The aim is to find the share of Ba replaced by Sr at which BaClF (P4/nmm) has a density of 4.128 g/cm³, within 0.030 g/cm³. Each run is a PBE calculation in Quantum ESPRESSO 7.5. Calculations are limited to 0, 25, 50, 75 and 100 %.

At 100 %, the result is 3.856 g/cm³. Because the first run sat at the edge of the range and its value was too low, the search can only move in one direction. 75 % is next and yields 3.993 g/cm³. From the last two runs, a linear estimate gives roughly 50 %. The closest setting that can be used is 50 %. It yields 4.120 g/cm³. 50 % is the answer, with a result of 4.120 g/cm³.

All runs described above are listed below in the order in which they were made.

| share replaced (%) | density (g/cm³) |
|---|---|
| 100 | 3.856 |
| 75 | 3.993 |
| 50 | 4.120 |